At which biaxial strain in the (100) plane does the density of NaFeO2 (C2/m) reach 4.243 g/cm³, within 0.005 g/cm³? Calculations with SevenNet-0+D3(BJ) in SevenNet answer this. We are restricted to runs at -1, -0.5, 0, +0.5 and +1 %.

At -1 %, the first calculation gives 4.344 g/cm³.

It is known that stretching a crystal usually lowers its density. Since the value so far is too high, this points the search toward -0.5 %, and that setting gives 4.317 g/cm³.

A straight line through the last two runs reaches the target at about +0.87 %. The nearest available setting is +1 %, which gives 4.240 g/cm³.

That result is close enough to 4.243 g/cm³, and the search stops after three runs.